Target: a c-axis lattice thermal conductivity at 300 K of 275 W/(m K) for AlN (wurtzite), within 2 W/(m K). Setting: strain along [11-20] under uniaxial stress. Method: PBEsol in Quantum ESPRESSO. Calculations are available only at 0, +1, +2 and +3 %.

The first run, at 0 %, gives 288 W/(m K).

The search began at an end of the available settings. That result exceeds the target. The next candidate is +1 %, on the only side left. It yields 274 W/(m K). This value is close enough to 275 W/(m K). The search is complete after two runs.